**Finding the pressure at which W (bcc) reaches a set density**

I want the pressure that brings the density of W (bcc) to 19.63 g/cm³, within 0.03 g/cm³, and I find it through EAM calculations in LAMMPS 22 Jul 2025. Only the following settings can be used for a run: 0, 3, 6 and 9 GPa.

My first run is at 0 GPa and gives 19.26 g/cm³.

So far the result has been too low. Pressure raises the density, which is why I chose 3 GPa for the next run. The result was 19.44 g/cm³.

Drawing a straight line through the last two points, I expect the target at about 6.2 GPa. The run at 6 GPa, the nearest setting, gives 19.62 g/cm³.

At 6 GPa, the result is 19.62 g/cm³, which meets the target. The search took three runs.